This search looks for the thickness of a film with (010) faces at which the ionisation energy of GaInAsP (Cm) hits 5.52 eV to within 0.02 eV, using PBE as implemented in the unnamed code. The setup allows runs at 4.1, 6.2, 8.2 and 10.3 Å and at nothing in between.

A first calculation at 8.2 Å yields 5.19 eV. We are below the target and do not yet know which way to move. So the next run is at 6.2 Å, which gives 5.34 eV. We moved in the right direction, just not far enough. The next run is at 4.1 Å, further on, and gives 5.52 eV. That is within the tolerance, so the search ends here.

Below is the full list of runs, in the same order as they were made.

| thickness (Å) | ionisation energy (eV) |
|---|---|
| 8.2 | 5.19 |
| 6.2 | 5.34 |
| 4.1 | 5.52 |